# La2GeI2 (R-3m): finding the pressure that gives a chosen minimum direct gap

For La2GeI2 (R-3m) I wanted the pressure at which the minimum direct gap reaches 0.55 eV, within 0.02 eV. I searched for it with HSE06 calculations in VASP. The structures used here had already been relaxed with rev-vdW-DF2. The available settings are 0, 2, 4, 6 and 8 GPa. No runs are possible between or beyond these values.

The first run, at 2 GPa, gave 0.65 eV. The result lies above the target, but one run says nothing about the direction, so I added a run at 4 GPa. That gave 0.54 eV. Since this lies within the tolerance, no further runs were needed. The search took two runs in total.